**Matching a target Young's modulus within crystals with the Heusler structure that contain copper**

This entry records a search among 9 crystals with the Heusler structure that contain copper for a Young's modulus of 146.77 GPa, within 3.00 GPa. I run LDA in GPAW 26.7.0 for one candidate at a time.

The formation energy of each candidate is known from earlier calculations:

| candidate | formation energy (eV/atom) |
|---|---|
| Al2NiCu | -0.48 |
| TiAlCu2 | -0.34 |
| ZrZnCu2 | -0.26 |
| HfAlCu2 | -0.37 |
| TaGaCu2 | 0.07 |
| TiInCu2 | -0.18 |
| NbAlCu2 | -0.08 |
| MgZnCu2 | -0.11 |
| TiGaCu2 | -0.29 |

For crystals with the Heusler structure that contain copper, earlier results suggest that the Young's modulus is mostly lower when the formation energy is higher. I pick the next candidate with this in mind. For MgZnCu2, the first candidate, I get 108.74 GPa. To bring the value up I go to a lower formation energy: TiGaCu2 at -0.29 eV/atom gives 146.32 GPa. This is the crystal I was looking for.